# Tuning the work function of ZrGa3 (I4/mmm) by thickness of a film with (100) faces

At which thickness of a film with (100) faces does the work function of ZrGa3 (I4/mmm) come to 4.158 eV, within 0.010 eV? We answer this with calculations using PBEsol in VASP 6.6.1. Calculations were possible only at 3.9, 5.8, 7.7 and 9.7 Å.

The first run, at 3.9 Å, gives 3.974 eV.

Because the starting setting was already at the edge of the range, a result that is too low leaves the search with only one direction to move in. Trying 5.8 Å next gives 4.156 eV.

That is close enough to the target of 4.158 eV, and the search stops after two runs.